The aim is to find which of 11 crystals of four elements has a volume per atom of 19.5 Å³, within 0.6 Å³. The volume per atom is calculated with PBEsol in VASP 6.6.1, one candidate at a time. For all candidates, the mean atomic mass is available in advance, as shown below.

| candidate | structure | mean atomic mass (u) |
|---|---|---|
| CdSiSeC | P3m1 | 58 |
| AlGa2In3As6 | C2 | 80 |
| K2CaZnF6 | P4/mmm | 30 |
| SrHfFe2O6 | R32 | 47 |
| GaIn4Sb3As2 | Cm | 104 |
| Al2In4SbP5 | Pm | 66 |
| Sc2GeTe2Se2 | Imm2 | 82 |
| KAgB2H8 | P3m1 | 15 |
| AlGa3Sb3P | Pm | 79 |
| MgMnPtO4 | Imma | 48 |
| GdFeCoGe2 | I-4m2 | 83 |

Earlier results for crystals of four elements indicate that the mean atomic mass and the volume per atom mostly rise together. Candidates with a higher mean atomic mass are therefore expected to have a larger volume per atom.

1. The calculation for SrHfFe2O6, the first candidate, gives 10.6 Å³.
2. The result lies below the target, so the search turns to AlGa3Sb3P, whose mean atomic mass of 79 u is higher. Its calculated value is 26.5 Å³.
3. From the last two results, a linear estimate puts the target at a mean atomic mass of about 65 u. The best match among the remaining candidates is Al2In4SbP5, with 66 u. It gives 24.9 Å³.
4. The value exceeds the target. The next choice is MgMnPtO4, which has a lower mean atomic mass of 48 u, and the calculation gives 11.5 Å³.
5. The last two results, joined by a straight line, indicate a mean atomic mass of about 59 u. The next candidate is therefore CdSiSeC, whose mean atomic mass of 58 u is closest, and the calculation gives 19.6 Å³.

That result is within the tolerance, so this is the crystal that was sought.